# Finding the strain along [11-20] under uniaxial stress that gives AlGa2In2N5 (R3m) a chosen minimum direct gap

This section describes how I searched for the strain along [11-20] under uniaxial stress at which the minimum direct gap of AlGa2In2N5 (R3m) equals 1.35 eV within 0.01 eV, with calculations at the LDA level in VASP. Only 0, +1, +2 and +3 % can be used as settings.

The first run, at 0 %, gives 1.38 eV. First run: an extreme setting, and the value is too high. There is nothing further out in that direction, so the search moves the other way. +1 % gives 1.35 eV. This run, at +1 % with 1.35 eV, satisfies the target, and I stopped the search after two runs.